The search covers 13 crystals that contain boron. The goal is a band gap of 1.352 eV, within 0.100 eV. Each candidate is calculated in turn with r2SCAN+rVV10 in VASP 6.6.1. The geometries come from an earlier relaxation with PBE+D3(BJ).

For all candidates the mean atomic mass is known in advance.

```
candidate          mean atomic mass (u)
Al2GaBN4 (Cm)                      23.8
B2PN (Pmm2)                        16.7
InB3P2N2 (Imm2)                    29.7
InBN2 (R3)                         38.4
Al3B5Sb8 (P3m1)                    69.3
ScB7N8 (Cm)                        14.5
AlB3P2N2 (P3m1)                    18.7
GaB3PN3 (Cm)                       21.9
AlGa2B3Sb6 (P3m1)                  77.5
AlB5N6 (P-62m)                     13.8
InB3P2N2 (P2_1/m)                  29.7
AlB3P2N2 (Pmm2)                    18.7
AlGa2B3N6 (P-6)                    23.6
```

In crystals that contain boron, mean atomic mass and band gap mostly move in opposite directions, according to earlier results. So a higher mean atomic mass points to a smaller band gap. This guides the choice.

The search starts with Al3B5Sb8. The result is 0.000 eV. This is below the target. A candidate with a lower mean atomic mass is needed, and InBN2 (38.4 u) is chosen. It gives 0.000 eV. Since this falls short of the target, the search moves to a lower mean atomic mass. AlB3P2N2 (P3m1) has 18.7 u and gives 0.000 eV. The result lies below the target. Next is AlB5N6, with a lower mean atomic mass of 13.8 u. It gives 3.963 eV. A straight line through the last two results reaches the target at a mean atomic mass near 17.0 u. The closest candidate still left is B2PN (16.7 u), which gives 0.574 eV. The result is below the target, so a crystal with a lower mean atomic mass comes next. This is ScB7N8, with 14.5 u. Its result is 1.406 eV. This crystal matches the target. The search ends after six runs.